Selection among crystals of space group P3m1 that contain arsenic by elastic constant C11

The task is to find which of 11 crystals of space group P3m1 that contain arsenic has an elastic constant C11 of 111.82 GPa, within 2.00 GPa. The elastic constant C11 is calculated for one candidate at a time with PET-MAD-S 1.6 in UPET.

The volume per atom of each candidate is known from earlier calculations and is listed below.

```
candidate     volume per atom (Å³)
AlGa5As2P4                   21.29
Al4SbAs3                     24.52
PdPtSbAs                     19.31
Al3In3Sb4As2                 29.95
Ga3As2N                      18.79
Al3GaSb2As2                  26.09
Al2AsP                       21.73
Al2BAs3                      19.86
Al2In4As5P                   26.07
AlB2AsP2                     15.10
Ga2SbAsN2                    17.31
```

Earlier results show that for crystals of space group P3m1 that contain arsenic the elastic constant C11 is mostly lower when the volume per atom is larger. The choice of candidates follows this trend.

The search begins with Al2BAs3, which gives 146.41 GPa.

As the result lies above the target, Al4SbAs3 is chosen next for its larger volume per atom of 24.52 Å³. It yields 112.78 GPa.

The result agrees with the target of 111.82 GPa within the tolerance, and this crystal is therefore the one that was sought.